At what pressure does the density of Ir (fcc) come to 22.443 g/cm³, to within 0.030 g/cm³? I looked for it with r2SCAN, run in GPAW. The settings available to me are 0, 4, 8 and 12 GPa, and nothing in between.

At 4 GPa, the first result is 22.669 g/cm³. The current value is too high. The relevant fact here is that pressure raises the density. Following it, the next setting is 0 GPa. That run gives 22.427 g/cm³. This is close enough to 22.443 g/cm³. The search ends after two runs.